## Locating a chosen density among crystals of two elements

We ask which of 9 crystals of two elements has a density of 7.9 g/cm³, within 0.2 g/cm³. We compute the density for one candidate at a time with PBEsol in VASP. For guidance, the known mean atomic mass of each candidate appears below.

| candidate | mean atomic mass (u) |
|---|---|
| CdS (P6_3/mmc) | 72.2 |
| CsRe (zinc blende) | 159.6 |
| Si5Ge (P3m1) | 35.5 |
| TiAl3 (Pmm2) | 32.2 |
| CdTe (CsCl type) | 120.0 |
| SbS2 (P6_3/mmc) | 62.0 |
| TaSn (rock salt) | 149.8 |
| Bi2Te3 (R-3m) | 160.2 |
| BaO2 (I4/mmm) | 56.4 |

Previous results on crystals of two elements indicate that the density is mostly higher where the mean atomic mass is higher. The search relies on this trend.

BaO2 is calculated first. The result is 5.7 g/cm³.

The result is too low. We therefore pick a crystal with a higher mean atomic mass: CdTe, at 120.0 u. It gives 7.8 g/cm³.

This crystal is therefore the one sought, and the search ends.